### Matching a chosen maximum zone-centre phonon frequency without LO shift within crystals that contain bismuth

Of 11 crystals that contain bismuth, one is sought whose maximum zone-centre phonon frequency without LO shift is 119.8 cm⁻¹, within 20.0 cm⁻¹. Runs use MACE-MPA-0 in MACE, one candidate after another.

The mean nearest-neighbour distance of every candidate is already known from earlier calculations. The values are these.

| candidate | structure | mean nearest-neighbour distance (Å) |
|---|---|---|
| KLaHfBiO6 | F-43m | 2.253 |
| CuGeBiSe | R3m | 2.532 |
| LiPt4Bi2P | P4/mmm | 2.608 |
| BaNi2BiAs | I4mm | 2.647 |
| CuBiO2 | P3m1 | 2.321 |
| AuBi2Sb2 | Aea2 | 2.926 |
| Ga2BiSb | R3m | 2.702 |
| Mg2BiBr | R-3m | 2.968 |
| GaInBi2O6 | R3 | 2.124 |
| KLiBi2O6 | R32 | 2.185 |
| Al8Bi3Sb3P2 | P3m1 | 2.610 |

Among crystals that contain bismuth, a larger mean nearest-neighbour distance has mostly gone with a lower maximum zone-centre phonon frequency without LO shift in earlier results. The search uses this as a guide, within crystals that contain bismuth.

The search starts with BaNi2BiAs, whose maximum zone-centre phonon frequency without LO shift comes out at 213.7 cm⁻¹.

Since the value is too high, Ga2BiSb is chosen for its larger mean nearest-neighbour distance of 2.702 Å. Its result is 189.9 cm⁻¹.

A straight line through the last two results puts the target at a mean nearest-neighbour distance of about 2.864 Å. Of those left, AuBi2Sb2 comes nearest (2.926 Å) and gives 107.4 cm⁻¹.

This is the crystal that was looked for, so the search ends here.